## Screening crystals with the antifluorite structure that contain platinum for a target bulk modulus

The question here is which of 8 crystals with the antifluorite structure that contain platinum has a bulk modulus of 118.2 GPa, within 2.0 GPa, where the bulk modulus is calculated with MACE-MPA-0 in MACE 0.3.16 one candidate at a time.

We start from the mean nearest-neighbour distance of each candidate, which earlier calculations provide, as shown in the following table.

```json
[
  {"candidate": "Ti2Pt", "mean nearest-neighbour distance (Å)": 2.65},
  {"candidate": "Zn2Pt", "mean nearest-neighbour distance (Å)": 2.58},
  {"candidate": "Mg2Pt", "mean nearest-neighbour distance (Å)": 2.71},
  {"candidate": "In2Pt", "mean nearest-neighbour distance (Å)": 2.81},
  {"candidate": "Pt2Si", "mean nearest-neighbour distance (Å)": 2.48},
  {"candidate": "Ga2Pt", "mean nearest-neighbour distance (Å)": 2.60},
  {"candidate": "Al2Pt", "mean nearest-neighbour distance (Å)": 2.57},
  {"candidate": "Cd2Pt", "mean nearest-neighbour distance (Å)": 2.79}
]
```

To pick candidates, we rely on what earlier results for crystals with the antifluorite structure that contain platinum show: those with a larger mean nearest-neighbour distance mostly have a lower bulk modulus.

The first candidate is In2Pt, and its bulk modulus comes out as 81.5 GPa. Below target. The next choice is Mg2Pt, with a smaller mean nearest-neighbour distance of 2.71 Å. Its result is 64.7 GPa. Contrary to the rule of thumb, Mg2Pt takes us further from the target, which shows that the mean nearest-neighbour distance alone does not decide the outcome. We carry on from here. Because the result is too low, we choose Zn2Pt next, whose mean nearest-neighbour distance of 2.58 Å is smaller. Its value is 100.9 GPa. Because the result is too low, we choose Al2Pt next, whose mean nearest-neighbour distance of 2.57 Å is smaller. Its value is 117.3 GPa. This crystal meets the tolerance, and the search closes after four runs.